Goal: a band gap of 2.4 eV, within 0.1 eV. Candidates: 12 crystals of space group I-42m. Method: LDA in GPAW 26.7.0, one candidate per run. The atomic positions and cells were first relaxed with PBEsol. The table below gives the mean atomic mass of all candidates. These values are known beforehand.

```
candidate,mean atomic mass (u)
CoCu2SiS4,42.79
GaIn3Se4,91.26
K3NbO8,28.18
Al3GaTe4,82.63
AlCd2AuTe4,119.90
Li3NbO8,20.14
AlCd2AgTe4,108.76
AlCd2CuTe4,103.22
LaAl2BiO6,49.78
LaAl2FeO6,34.47
KLaSn2O6,51.14
Na3NbO8,24.16
```

For crystals of space group I-42m, a higher mean atomic mass mostly means a smaller band gap. We use this to choose the next candidate. The first candidate is GaIn3Se4. Its band gap comes out at 0.0 eV. This is too low. So the next crystal should have a lower mean atomic mass. We take Li3NbO8, with mean atomic mass 20.14 u. It gives 2.4 eV. Li3NbO8 gives 2.4 eV. This is within the tolerance, so the search ends here after two runs.